The question here is at which share of Zn replaced by Cd the longitudinal speed of sound of ZnS (zinc blende) reaches 5.46 km/s, within 0.06 km/s. We answer it with PBEsol calculations in VASP. The available settings are limited to 0, 25, 50, 75 and 100 %.

At 75 %, the first calculation yields 4.45 km/s. Too low so far. To see which way the value moves, we make a second run at 50 %, which gives 4.72 km/s. The change helped but fell short, so we continue in the same direction to 25 %, which yields 5.01 km/s. That moved toward the target without reaching it. The next run is further on, at 0 %, and gives 5.46 km/s. That is within the tolerance, so the search ends here.